Which of the crystals that contain zinc has the wanted volume per atom

Among 8 crystals that contain zinc, one is sought whose volume per atom lies within 0.60 Å³ of 18.60 Å³. Candidates are calculated one after the other, using r2SCAN in VASP.

The mean atomic mass is available for all candidates before the search. The list follows.

```
candidate   structure  mean atomic mass (u)
ZnCd5Te6         P31m                116.09
ZnFe6Si          R-3m                 53.57
CaZnCu4          Cmmm                 59.94
CeZnCuO4         I4mm                 47.58
MgZnCd2Se4       Amm2                 78.80
CdZnS2         P4/mmm                 60.48
V2ZnO6           C2/m                 29.25
Zn2GeSn2O8       C2/m                 43.75
```

Earlier results for crystals that contain zinc show that a higher mean atomic mass mostly goes with a larger volume per atom. This guides the choice of candidates.

The search starts with V2ZnO6. The result is 10.96 Å³.

Too low. ZnFe6Si is chosen next for its higher mean atomic mass of 53.57 u. The result is 11.66 Å³.

The result is below the target. The next candidate should have a higher mean atomic mass. MgZnCd2Se4, at 78.80 u, gives 26.57 Å³.

A linear estimate from the last two results gives a mean atomic mass of about 65.31 u. The closest remaining candidate is CdZnS2, at 60.48 u. The result is 18.50 Å³.

That is close enough to 18.60 Å³. This crystal is the one looked for.